At which biaxial strain in the (111) plane does the volume per atom of KBr (rock salt) come to 35.249 Å³, within 0.040 Å³? We answer this with calculations using PBE+D3(BJ) in CP2K 2026.2. We restrict the calculations to the settings -2.4, -1.6, -0.8 and 0 %, since the setup admits no others.

The first run, at −0.8 %, gives 35.530 Å³. The current value is too high. Since stretching a crystal usually gives it more volume, the search moves to −1.6 %, which gives 35.266 Å³. With 35.266 Å³ at −1.6 %, we reach the target of 35.249 Å³. We stop after two runs.